### Screening films that contain titanium by density of states near the Fermi level

Goal: among 11 films that contain titanium, one with a density of states near the Fermi level of 0.691 states/eV per atom, within 0.020 states/eV per atom. Candidates run one by one with PBEsol in the unnamed code. From earlier calculations, the candidates have the following mean nearest-neighbour distances.

```
candidate	crystal structure	film	mean nearest-neighbour distance (Å)
Ti3Nb3Bi2(10-10)	R32	6.5 Å	2.72
HfTi2N3(10-10)	P-3m1	5.3 Å	1.95
ZrTi2NbN4(11-20)	R3m	4.6 Å	2.08
TiSe(11-20)	NiAs type	8.4 Å	2.49
TiO(100)	C2/m	14.1 Å	1.97
TiNbO4(100)	I-4m2	3.9 Å	1.87
TiSi(010)	Cmmm	12.3 Å	2.62
TiTaSi2Ge2(100)	C2	4.2 Å	2.54
ZrTiNbN3(010)	Imm2	6.6 Å	2.11
Ti3AlN4(11-20)	P3m1	8.0 Å	1.90
Ti2Pd(101)	–	12 Å, Ti at the surface	2.66
```

Earlier results for films that contain titanium show that those with a larger mean nearest-neighbour distance mostly have a higher density of states near the Fermi level. This guides the choice.

The first candidate, TiO(100), gives 0.478 states/eV per atom.

That is too low, so the next candidate has a larger mean nearest-neighbour distance: ZrTiNbN3(010), with 2.11 Å. It gives 0.405 states/eV per atom.

The result for ZrTiNbN3(010) goes the wrong way. Mean nearest-neighbour distance does not decide everything. Search goes on. To raise the result, we choose TiTaSi2Ge2(100), whose mean nearest-neighbour distance of 2.54 Å is larger. The calculation gives 0.484 states/eV per atom.

The result is too low, so Ti3Nb3Bi2(10-10) follows, its mean nearest-neighbour distance larger at 2.72 Å. Result 0.956 states/eV per atom.

The last two results, joined by a straight line, reach the target at a mean nearest-neighbour distance of approximately 2.62 Å. The next candidate is therefore TiSi(010) (2.62 Å), giving 0.695 states/eV per atom.

That meets the target. The search ends with this crystal after five runs.